optB88-vdW calculations in VASP 6.6.1 are run on 13 crystals of space group I-42m, one at a time, until one shows a band gap of 0.443 eV within 0.040 eV. The crystal structures had been relaxed with PBEsol before these calculations.

The mean atomic mass of each candidate is already known:

\begin{tabular}{lr}
\hline
candidate & mean atomic mass (u) \\
\hline
CoCu2PbSe4 & 89 \\
TaCu3S4 & 62 \\
Cu3SbS4 & 55 \\
In4SnPb3 & 150 \\
Zn2InAgSe4 & 84 \\
AlGaAg2S4 & 55 \\
Zn2InCuSe4 & 78 \\
NbCu3S4 & 51 \\
BaCaTi2O6 & 37 \\
Hf3TiS8 & 70 \\
Cu3AsS4 & 49 \\
ZnCu2PbSe4 & 89 \\
In4Sn3Pb & 128 \\
\hline
\end{tabular}

The choice follows a trend from earlier results for crystals of space group I-42m: where the mean atomic mass is higher, the band gap is mostly smaller.

1. In4Sn3Pb is calculated first and gives 0.000 eV.
2. The value is too low. Moving to a lower mean atomic mass, we take CoCu2PbSe4, whose mean atomic mass is 89 u, and obtain 0.000 eV.
3. The result lies below the target. A crystal with a lower mean atomic mass comes next, TaCu3S4 (62 u), and gives 0.620 eV.
4. By a linear estimate, the target corresponds to a mean atomic mass of about 70 u. The next candidate is Hf3TiS8, nearest at 70 u, which gives 0.668 eV.
5. The result for Hf3TiS8 moved away from the target, against the rule of thumb, so the mean atomic mass is not all that counts. The search continues. Since the value exceeds the target, we pick Zn2InAgSe4, with a higher mean atomic mass of 84 u. Its result is 0.422 eV.

With this result, the crystal fits the target of 0.443 eV, and no further candidates are needed. The search took five runs.